For Cu3Sn (Pmmn), we look for the biaxial strain in the (001) plane that gives an in-plane stress of -4.045 GPa within 0.400 GPa. The in-plane stress is calculated with PBEsol, using VASP 6.6.1. For this question, the set of allowed settings is fixed: -2.4, -1.2, +1.2 and +2.4 %.

At +1.2 %, the first run gives 1.794 GPa. The next run uses -2.4 % and gives -3.942 GPa. This choice follows from two facts: the value so far is too high, and more stretching needs more tensile stress. The value is close enough to the target of -4.045 GPa, so no further run is needed.